We have 9 crystals of space group P2/m and want one whose minimum direct gap is 2.6 eV, give or take 0.1 eV. The minimum direct gap is calculated with HSE06@PBE in GPAW, one candidate at a time. All geometries come from an earlier relaxation with PBE. Here is the mean atomic mass of each candidate, which we already know:

```
candidate   mean atomic mass (u)
HfSi2GeO8                     36
Mg5ZnO6                       24
SiGeSn2O8                     39
Pb6Te2SeS3                   139
ZnCdPb6Se8                   128
GeSn3O8                       46
BaSrBi4O12                    70
HfZn4SnO8                     49
SiSn3O8                       43
```

Among crystals of space group P2/m, a higher mean atomic mass has mostly gone with a smaller minimum direct gap in earlier results, so that is our guide here. The first candidate is ZnCdPb6Se8, and it gives 0.8 eV. Too low. Going to a lower mean atomic mass, we tried BaSrBi4O12 (70 u) and got 2.6 eV. With that, we have found the crystal we wanted, and no further candidates need checking.